Crystals of space group R3 with a target formation energy: a computational search

Among 8 crystals of space group R3, we seek one with a formation energy of -0.6329 eV/atom within 0.0700 eV/atom. The formation energy is calculated for one candidate at a time with r2SCAN in VASP.

The volume per atom of each candidate, known from earlier calculations, is listed below.

```
candidate    volume per atom (Å³)
InCuSi2O6                   9.774
Al2SnPbO6                  10.909
TiCd2SnO6                  12.513
LaLuYAlO6                  13.345
Mg2GeSnO6                  10.379
Cu3AuPd2Sn6                19.852
TaNb5N6                    13.105
Al7As6P                    22.500
```

Among crystals of space group R3, previous calculations indicate that a larger volume per atom generally accompanies a higher formation energy, and the selection is made accordingly. The first candidate is InCuSi2O6, with a calculated formation energy of -2.1900 eV/atom. The value lies below the target. The next candidate, LaLuYAlO6, has a larger volume per atom of 13.345 Å³ and gives -3.5745 eV/atom. Contrary to the rule of thumb, LaLuYAlO6 moved the result away from the target. Evidently the volume per atom does not account for everything, and the search goes on. With the result too low, Al7As6P is selected for its larger volume per atom (22.500 Å³). Its calculated value is -0.6475 eV/atom. Accordingly, this is the crystal in question, and the search ends here.